Choice of biaxial strain in the (110) plane for a target density in AlCuS2 (I-42d)

The question is which biaxial strain in the (110) plane gives AlCuS2 (I-42d) a density of 3.496 g/cm³, allowing a deviation of 0.010 g/cm³. I answer it with UPET 0.3.1, at the PET-OMAD-S level. For this question I am restricted to runs at -3, -1.5, 0, +1.5 and +3 %.

Beginning with 0 %, I get 3.558 g/cm³. The value so far is too high. Since stretching a crystal usually lowers its density, I move to +3 %, which gives 3.437 g/cm³. From the last two runs, a straight line points to about +1.5 %. At +1.5 %, the nearest available setting, the result is 3.497 g/cm³. This result lies close enough to 3.496 g/cm³, and the search ends after three runs.